Which of 13 crystals that contain silicon has a minimum direct gap of 6.8 eV, within 0.2 eV? The minimum direct gap is calculated for one candidate at a time. The calculations use r2SCAN+D3(BJ) in VASP. A separate method was used for the structures. They were relaxed with PBEsol first.

The mean atomic mass is already available for all candidates. The table gives it.

```
candidate   structure  mean atomic mass (u)
SiO2           P3_221                    20
Si3As4           P31c                    55
MgSiO3           C2/m                    20
Si5PbC6          P3m1                    35
SiGeO4         Pmn2_1                    27
SiGeSn2           R3m                    85
Si3GeO8          Immm                    24
ZnCu2SiTe4      I-42m                    91
Si2PbC3          P3m1                    50
Si2GeN4        P2_1/m                    26
Cu2HgSiTe4      I-42m                   108
SiO2             Fddd                    20
SiGeO4           P2_1                    27
```

Among crystals that contain silicon, a higher mean atomic mass mostly goes with a smaller minimum direct gap. Earlier results show this. We use it to pick the next candidate.

1. Start with Cu2HgSiTe4. The calculation gives 0.3 eV.
2. The value is too low. The next crystal, SiGeO4 (Pmn2_1), has a lower mean atomic mass: 27 u. It gives 3.7 eV.
3. That is too low. So the next crystal should have a lower mean atomic mass. The choice is SiO2 (P3_221), with a mean atomic mass of 20 u. It gives 6.8 eV.

The result for SiO2 (P3_221) is 6.8 eV. That is within the tolerance. The search ends after three runs.